Among 12 crystals of space group P3m1, we look for one with a mean nearest-neighbour distance of 1.98 Å, to within 0.03 Å. Candidates are calculated one after another with PBE in VASP 6.6.1.

The following table gives the known mean atomic mass for every candidate.

| candidate | mean atomic mass (u) |
|---|---|
| Si11C | 27 |
| YGaP2 | 55 |
| Ge4SnC3 | 56 |
| SiGeSn2 | 85 |
| GaIn5Sb6 | 115 |
| Zn2CdTe2Se | 96 |
| AlIn2N3 | 50 |
| Mg2ZnCdAgAu | 89 |
| GaB2PN2 | 25 |
| MgCd7O8 | 59 |
| BaSrReSnO6 | 63 |
| BaGaSnH | 82 |

The choice of candidate rests on a trend from earlier results for crystals of space group P3m1. Those with a higher mean atomic mass mostly show a larger mean nearest-neighbour distance.

The calculation for BaSrReSnO6, the first candidate, gives 2.11 Å. Above the target: the next choice is Ge4SnC3, with a lower mean atomic mass of 56 u, giving 1.99 Å. This is the crystal sought. It was found after two runs.